Determination of the biaxial strain in its plane at which NiO2 (single layer) attains a specified maximum zone-centre phonon frequency without LO shift

Calculations with PW91, carried out in GPAW, were used to determine the biaxial strain in its plane at which the maximum zone-centre phonon frequency without LO shift of NiO2 (single layer) equals 658 cm⁻¹ within 2 cm⁻¹. Calculations are available only at the following settings: -1.5, 0, +1.5 and +3 %.

Starting at 0 %, the value obtained is 641 cm⁻¹. As the result falls short of the target and its dependence is not yet known, a further run is made at +3 %. It gives 609 cm⁻¹. From the last two points, a linear estimate puts the target at roughly −1.6 %. The nearest setting is −1.5 %, where the result is 657 cm⁻¹. With this result the target of 658 cm⁻¹ is met within the tolerance, and the search ends.

The runs described above are listed in the table below in the order in which they were carried out.

| strain (%) | max. phonon at Γ, no LO shift (cm⁻¹) |
|---|---|
| 0 | 641 |
| 3 | 609 |
| −1.5 | 657 |